Adjusting biaxial strain in the (001) plane to set the strain normal to the plane of Mg4ZnO5 (I4/m)

Calculations with PBEsol in SIESTA were used to find the biaxial strain in the (001) plane that brings the strain normal to the plane of Mg4ZnO5 (I4/m) to -0.55 % within 0.10 %. Within this data set, the setting takes the values -2, -1, +1 and +2 % only.

At -2 %, the first calculation yields 1.31 %. The result is too high. The side of the next step is fixed by the fact that a crystal that is stretched in a plane usually gets thinner across it, and the run at -1 % gave 0.61 %. A linear estimate based on the last two runs gives about +0.7 %. Of the available settings, +1 % is closest. It yields -0.57 %. With this result inside the tolerance, the search is complete. It required three runs.